**Screening crystals of space group Cm for a crystal with a given maximum zone-centre phonon frequency without LO shift**

This section identifies a crystal among 12 crystals of space group Cm whose maximum zone-centre phonon frequency without LO shift equals 1007 cm⁻¹ within 20 cm⁻¹. Each candidate is calculated in turn with r2SCAN in the unnamed code.

The candidates and their known mean atomic mass are as follows.

| candidate | mean atomic mass (u) |
|---|---|
| Cd2PbTe2Se | 128 |
| Zn2CdTe2O | 86 |
| ZrTiPb2O6 | 65 |
| AlGaIn2P4 | 56 |
| ZnGaAgSe3 | 80 |
| Al2In3SbAs4 | 82 |
| Sc2TiSiO7 | 25 |
| Al2In3SbN4 | 58 |
| Al2In3SbP4 | 64 |
| YSc4InN6 | 39 |
| Li2GeSe3 | 54 |
| AlGa3Bi2As2 | 100 |

The choice of candidates follows a trend seen in earlier results for crystals of space group Cm. In these, a higher mean atomic mass usually comes with a lower maximum zone-centre phonon frequency without LO shift.

Our first calculation, for ZrTiPb2O6, gives 718 cm⁻¹. The value falls short of the target. We therefore choose Sc2TiSiO7, whose mean atomic mass is lower at 25 u, and obtain 1016 cm⁻¹. This crystal is therefore the one we look for, and the search ends.